We want to know at which share of Cl replaced by Br the density of Cs2CdPbCl6 (P4/mmm) reaches 4.14 g/cm³, within 0.03 g/cm³. We answer this with PBE calculations in VASP 6.6.1. Runs are available at 0, 33.3, 50, 83.3 and 100 % and at no other settings.

The search opens with a run at 83.3 %, which gives 4.41 g/cm³.

The result is higher than wanted. Which way to move is not yet known from one run, so the next calculation is at 33.3 %. It gives 4.14 g/cm³.

This is within the tolerance, so the search is complete.